**The strain along [110] under uniaxial stress at which MgHg4Te4Se (I-4) reaches a set transverse strain**

At which strain along [110] under uniaxial stress does the transverse strain of MgHg4Te4Se (I-4) come to -0.3 %, within 0.1 %? The search answers this with PBE calculations in GPAW. Calculations are available only at -1.5, -0.75, +0.75 and +1.5 %.

The first run is at -1.5 %. It gives 0.6 %. A result that is too high calls for a change of setting. The change is chosen because a crystal that is stretched in one direction usually shrinks across it. -0.75 % is taken next. It yields 0.3 %. The straight line through the last two points gives +0.75 %. The nearest possible setting is +0.75 %. There the value is -0.3 %. This is within the tolerance. The search ends here.

All runs are collected in the following table. They appear in the order in which they were carried out.

| strain (%) | transverse strain (%) |
|---|---|
| -1.5 | 0.6 |
| -0.75 | 0.3 |
| 0.75 | -0.3 |